For BP (wurtzite) I look for the biaxial strain in the (11-20) plane that brings the mean nearest-neighbour distance to 1.918 Å within 0.003 Å. The runs are rSCAN calculations done in VASP. I can only run calculations at the following settings: -3.6, -2.4, -1.2 and 0 %.

At 0 % the result is 1.954 Å.

The value so far is too high. Since stretching a crystal usually moves its atoms apart, I move to -2.4 %, which gives 1.917 Å.

This meets the target of 1.918 Å within the tolerance, so no further run is needed.